Biaxial strain in the (110) plane needed for a given volume per atom in Zr3VC4 (Pm-3m)

Which biaxial strain in the (110) plane gives Zr3VC4 (Pm-3m) a volume per atom of 11.78 Å³, to within 0.04 Å³? PET-OMat-S runs in UPET settle this. Runs are possible only at the following settings: -2, -1, 0, +1 and +2 %.

The first run, at 0 %, gives 12.12 Å³.

-1 % is chosen next, because the value is too high and stretching a crystal usually gives it more volume. It gives 11.95 Å³.

Drawing a straight line through the last two results puts the target near -2.0 %. The run at -2 %, the nearest setting, gives 11.78 Å³.

The target 11.78 Å³ is met within the tolerance, and the search ends.